### Finding the strain along [001] under uniaxial stress that gives Li3PO4 (Pmn2_1) the wanted effective hole mass

We look for the strain along [001] under uniaxial stress that gives Li3PO4 (Pmn2_1) an effective hole mass of 3.25 mₑ, within 0.01 mₑ, using PBEsol calculations in GPAW. The crystal structures were relaxed beforehand with PBE, a different method from the one used for these values. The settings that can be run are 0, +0.8, +1.6 and +2.4 %, and nothing in between.

A first calculation at 0 % yields 3.20 mₑ. Since the starting setting was an extreme one and its result came out too low, the search can only move in one direction. Trying +1.6 % gives 3.32 mₑ.

Taking a straight line through the last two points, the target falls at about +0.67 %. Running at the nearest setting, +0.8 %, gives 3.25 mₑ. The target of 3.25 mₑ is now met within the tolerance, and the search is complete.

For reference, here are the runs just described, listed in the order in which they were done.

| strain (%) | hole mass (mₑ) |
|---|---|
| 0 | 3.20 |
| 1.6 | 3.32 |
| 0.8 | 3.25 |